Searching crystals that contain aluminium for a chosen formation energy

The task is to find which of 9 crystals that contain aluminium comes to a formation energy of -0.391 eV/atom, allowing 0.060 eV/atom. The candidates are calculated with PBE in Quantum ESPRESSO 7.5, one at a time. The mean nearest-neighbour distance of each candidate is already known from earlier calculations and is listed in the table below.

| candidate | structure | mean nearest-neighbour distance (Å) |
|---|---|---|
| Sc3AlN4 | Pmmm | 2.1728 |
| Al2GaInN4 | P3m1 | 1.9472 |
| AlSbO4 | P3_121 | 1.7915 |
| AlMoN2 | P3m1 | 1.9211 |
| Al4Sn | I4/mmm | 2.8805 |
| Al4AsP2N | R3m | 2.2222 |
| LaAlPb | I4_1md | 2.9528 |
| ScAlN2 | P-6m2 | 2.0447 |
| La2ScAlO6 | P4/mmm | 2.0907 |

Previous results for crystals that contain aluminium indicate that the formation energy is mostly higher where the mean nearest-neighbour distance is larger. This relation guided the search.

Al2GaInN4 is calculated first, with a result of -0.704 eV/atom. Since the result is below the target, a crystal with a larger mean nearest-neighbour distance is chosen next. This is La2ScAlO6, whose mean nearest-neighbour distance is 2.0907 Å, and it gives -3.303 eV/atom. The result for La2ScAlO6 does not follow the rule of thumb and lies further from the target. This means that other things besides the mean nearest-neighbour distance play a part, and the search goes on. Since the result is below the target, a crystal with a larger mean nearest-neighbour distance is chosen next. This is LaAlPb, whose mean nearest-neighbour distance is 2.9528 Å, and it gives -0.376 eV/atom. With this value inside the tolerance, this crystal is the one that was looked for.